The question here is at which biaxial strain in the (0001) plane the volume per atom of Si5Ge (P3m1) reaches 20.918 Å³, to within 0.040 Å³. We answer it with PBEsol calculations in VASP 6.6.1. Keep in mind that the search is limited to the settings 0, +0.75, +1.5 and +2.25 %, because runs can only be carried out at these.

To start, we try 0 %, which gives 20.448 Å³. The result so far is too low. Since stretching a crystal usually gives it more volume, the next setting should lie on the side that corrects this, so we ran +0.75 %, which gave 20.689 Å³.

From a linear estimate based on the last two runs, about +1.46 % should reach the target. The closest setting available is +1.5 %, giving 20.933 Å³. The value is within the tolerance, which completes the search after three runs.